To find the share of La replaced by Y at which LaCuO2 (R-3m) has a maximum zone-centre vibration frequency of 660.3 cm⁻¹ (within 1.0 cm⁻¹), I did a series of PBEsol runs with the unnamed code. We can run at 0, 33.3, 66.7 and 100 %, but not at anything in between or beyond those.

I started at 100 %, which gave 675.4 cm⁻¹. The first run used a setting at one end of the range, and its result was too high. That leaves only the settings on one side, so I tried 33.3 % next, which gave 660.3 cm⁻¹. That falls within the tolerance, so no further runs were needed.